We want to find the biaxial strain in the (001) plane at which NbCd (Pmma) has a Fermi velocity of 3.709 ×10⁵ m/s, within 0.009 ×10⁵ m/s. The runs are done with PBEsol, using VASP 6.6.1. It is worth stating the constraint explicitly: the only settings available for runs are -0.5, 0, +0.5 and +1 %.

A first run at 0 % yields 3.833 ×10⁵ m/s. That is too high, and from one run we cannot tell which way to go. So we try +0.5 % as well, which gives 3.765 ×10⁵ m/s. If we draw a straight line through the last two points, it meets the target near +0.91 %. We take +1 %, the closest setting we have, and obtain 3.706 ×10⁵ m/s. That meets the tolerance, and we can stop after three runs.

Set out in sequence, the runs just described are as follows.

| strain (%) | mean Fermi velocity (×10⁵ m/s) |
|---|---|
| 0 | 3.833 |
| 0.5 | 3.765 |
| 1 | 3.706 |